Target: a transverse speed of sound of 2.61 km/s, within 0.10 km/s, among 14 crystals of space group P-43m. Candidates are computed one by one using MACE-MPA-0 in MACE.

Each candidate's mean nearest-neighbour distance, from earlier calculations:

```
candidate    mean nearest-neighbour distance (Å)
Hf4CoIr3Sb4                                 2.67
Ga3In5Ir4                                   2.69
Sc4PdPt3Sb4                                 2.75
Hf3TiNi4Si4                                 2.45
Mg3Sb2P4                                    2.65
Ca3ZnO4                                     2.15
ZrTi3Pd4Sn4                                 2.69
Si3P4                                       2.28
GaIn3P4                                     2.49
Ti4Pt4SiGe3                                 2.57
SiSn3C4                                     2.03
Li4Mg4AsP3                                  2.61
TaAu3S4                                     2.44
AlIn3N4                                     2.02
```

Earlier results show that, for crystals of space group P-43m, the transverse speed of sound is mostly lower when the mean nearest-neighbour distance is larger. This guides which candidate comes next. We start with Sc4PdPt3Sb4, which gives 2.31 km/s. Since the value is too low, we pick Mg3Sb2P4 with its smaller mean nearest-neighbour distance (2.65 Å) and obtain 2.07 km/s. The result for Mg3Sb2P4 went against the expected trend, so factors besides the mean nearest-neighbour distance matter. The search goes on. Since the value is too low, we pick GaIn3P4 with its smaller mean nearest-neighbour distance (2.49 Å) and obtain 2.66 km/s. This lies close enough to the target of 2.61 km/s, which makes this crystal the answer.